# Selecting from crystals of space group Cmmm that contain nitrogen by density

The question was which of 10 crystals of space group Cmmm that contain nitrogen had a density of 3.830 g/cm³, within 0.100 g/cm³. The density was calculated for one candidate at a time with r2SCAN in VASP. Each candidate's mean atomic mass was available in advance and is shown in the table below.

```
candidate  mean atomic mass (u)
Sc3InN4                    38.2
Si4CN3                     20.8
YAlIn2N4                   50.2
Ti8CN7                     30.8
Ti4CN3                     30.7
Y3InN4                     54.7
TiNb7N8                    50.6
HfW2N                     140.0
YSc2AlN4                   32.7
Sr4MgZnN4                  49.6
```

The choice was guided by earlier results for crystals of space group Cmmm that contain nitrogen, in which a higher mean atomic mass mostly went with a higher density.

First, Sc3InN4 was calculated, with a result of 5.386 g/cm³.

The result was too high. A candidate with a lower mean atomic mass was therefore chosen, Si4CN3 at 20.8 u, and it gave 3.799 g/cm³.

With this result the crystal being looked for had been found, after two runs.